Among 9 films with (110) faces, one with an ionisation energy of 8.1 eV (tolerance 0.2 eV) is sought. Each candidate is calculated in turn at the vdW-DF-cx level in SIESTA. Geometry relaxation had been carried out with PBEsol and was not repeated here. Values of band gap for each candidate, from earlier calculations, are listed below.

```
candidate      crystal structure    film  band gap (eV)
Cs2SnCl6(110)              Fm-3m  11.0 Å          2.601
Ge2N2O(110)               Cmc2_1   9.8 Å          1.960
ZrHfO4(110)               I4_1/a   7.1 Å          3.496
HfSiO4(110)                F-43m  11.6 Å          0.895
SnPb4Se5(110)             I4/mmm  12.1 Å          0.786
BPC2(110)                 P222_1  11.4 Å          0.392
Y2Sc3N5(110)              I4/mmm   4.7 Å          0.398
SiGeO4(110)               C222_1  15.0 Å          4.262
BaLi4P2(110)            I4_1/amd   8.2 Å          0.232
```

For films with (110) faces, earlier results indicate that a larger band gap mostly goes with a higher ionisation energy. The next candidate is chosen on this basis. For BaLi4P2(110), the first candidate, the calculated ionisation energy is 2.9 eV. Too low. Moving to a larger band gap, the next run is SiGeO4(110) (band gap 4.262 eV), with a result of 8.2 eV. The result matches the target, which identifies this crystal as the one sought and ends the search.